For Si (diamond), the biaxial strain in the (001) plane was sought at which the volume per atom equals 19.98 Å³, within 0.04 Å³. The answer was obtained from PBEsol calculations in VASP. No runs can be made at settings other than -2.4, -1.6, -0.8 and 0 %.

The first run, at 0 %, gave 20.07 Å³. Because the result so far was too high and stretching a crystal usually gives it more volume, -1.6 % was chosen next. It gave 19.68 Å³. Since the target falls between the results at -1.6 % and at 0 %, -0.8 % was taken next, lying between them. It gave 19.88 Å³. The target of 19.98 Å³ could not be met within the tolerance. It falls between the results for -0.8 % and 0 %, two neighbouring settings, and of these 0 % is closer, with 20.07 Å³. Interpolating linearly between the two results places the target at about -0.38 %.